## Which of the crystals of space group P6_3/mmc that contain arsenic has the elastic constant C12 we are after?

In this example we search 11 crystals of space group P6_3/mmc that contain arsenic for one with an elastic constant C12 of 83 GPa, within 3 GPa. Each candidate's elastic constant C12 is calculated in turn with PET-MAD-S 1.6 in UPET 0.3.1.

Earlier calculations give the volume per atom for every candidate, as shown here.

```
candidate  volume per atom (Å³)
CaInAs                   25.489
Hf2AsP                   18.652
K2AgAs                   28.911
NaAuAs                   23.630
K2HgAs                   31.483
NaCuAs                   20.535
BaAgAs                   27.779
K2LiAs                   29.730
K2InAs                   32.121
BeInAs                   21.210
LiBeAs                   15.764
```

In earlier results for crystals of space group P6_3/mmc that contain arsenic, the volume per atom and the elastic constant C12 mostly move in opposite directions, with a larger volume per atom going with a lower elastic constant C12. This tells us which candidate to pick. First, K2HgAs: the calculation gives 29 GPa. The result is below the target, so the next candidate should have a smaller volume per atom. We choose NaCuAs, with 20.535 Å³, and get 85 GPa. The result is near enough to 83 GPa, and this crystal is the one we wanted.